The task: among 12 films that contain aluminium, find one with an electron affinity of 4.11 eV, within 0.08 eV. Each candidate takes an r2SCAN+D3(BJ)-ATM calculation in the unnamed code, run one after another. Here is the mean nearest-neighbour distance of each candidate, as found in earlier calculations.

\begin{tabular}{lrrr}
\hline
candidate & crystal structure & film & mean nearest-neighbour distance (Å) \\
\hline
Al2GaInN4(100) & I-4 & 11.4 Å & 1.8802 \\
TaAlO4(001) & C2/m & 6.1 Å & 1.8592 \\
AlGa3As2P2(010) & Cm & 3.9 Å & 2.3164 \\
AlInSbAs(11-20) & P3m1 & 15.3 Å & 2.5396 \\
ZnAlPS(11-20) & R3m & 13.4 Å & 2.2957 \\
ScAlN2(110) & P4/mmm & 19.3 Å & 2.1041 \\
ZnAlNO(100) & Pca2\_1 & 5.5 Å & 1.7811 \\
YSc4AlN6(110) & – & 9 Å, Al at the surface & 2.1127 \\
AlGaIn4As6(010) & Cm & 18.9 Å & 2.5137 \\
Al2SiGeO7(010) & Cm & 11.8 Å & 1.7048 \\
Sc3AlN4(11-20) & R-3m & 6.2 Å & 1.9959 \\
AlCuSe2(110) & I-42d & 6.0 Å & 2.3495 \\
\hline
\end{tabular}

Earlier results show a rule for films that contain aluminium: if the mean nearest-neighbour distance is larger, the electron affinity is mostly larger too. The choice follows this rule. First comes TaAlO4(001): 2.26 eV. The result is below the target, so we move to a larger mean nearest-neighbour distance. The crystal AlGaIn4As6(010), at 2.5137 Å, gives 4.12 eV. So this is the crystal we wanted, found after two runs.